To find an ionisation energy of 6.236 eV within 0.040 eV among 9 sheets that contain platinum, the candidates are calculated one by one with LDA in GPAW. The structures were taken from an earlier relaxation with PBE+D3(BJ). Earlier calculations give the band gap of each candidate, listed in the following table.

```
candidate                form  band gap (eV)
PtPBr                3 layers           0.45
TiPtSnSe6        single layer           0.40
PtS2       parallel, S over S           1.25
PtSnS4               3 layers           0.98
PtTe2            single layer           0.68
PtSnSe4          single layer           0.79
Pt2SnSe6             2 layers           0.41
Pt3Se4S2             2 layers           0.31
HfPt2Se6             2 layers           0.50
```

The choice of candidates is guided by earlier results for sheets that contain platinum, in which a larger band gap mostly coincides with a higher ionisation energy.

The search starts with TiPtSnSe6, whose ionisation energy comes out as 5.485 eV. To raise the value, the next candidate is PtSnSe4, with a larger band gap of 0.79 eV. Its result is 5.605 eV. The result lies below the target. The search therefore moves to PtS2, whose band gap is larger at 1.25 eV, and obtains 6.248 eV. The crystal therefore meets the requirement, and no further candidate is examined.